Dependence of the density of states near the Fermi level of Ni2Pd3PtSi3 (Amm2) on share of Pd replaced by Ru

This section finds the share of Pd replaced by Ru giving Ni2Pd3PtSi3 (Amm2) a density of states near the Fermi level of 0.231 states/eV per atom, within 0.020 states/eV per atom, using PBEsol calculations in Quantum ESPRESSO. The data set contains runs at 0, 33.3, 66.7 and 100 % and at no other settings.

Starting value: 0.461 states/eV per atom at 33.3 %. The result is too high. A second point at 0 % is needed to establish the direction. It gives 0.224 states/eV per atom. This is within the tolerance, and the search ends.